This search looks for the share of Ba replaced by Sr at which BaO2 (I4/mmm) has a lattice parameter c of 6.787 Å, within 0.010 Å. Each run uses r2SCAN+D3(BJ) in the unnamed code. Runs are available only at 0, 25, 50, 75 and 100 %.

The first setting is 100 %. It gives 6.636 Å. The starting setting was the most extreme one available. Its value fell short of the target. Settings on the far side do not exist, so the search moved the other way. With 50 %, the value is 6.735 Å. A straight line through the last two results meets the target near 24 %. The run at 25 % gives 6.788 Å. This value lies close enough to the target of 6.787 Å. The search is complete.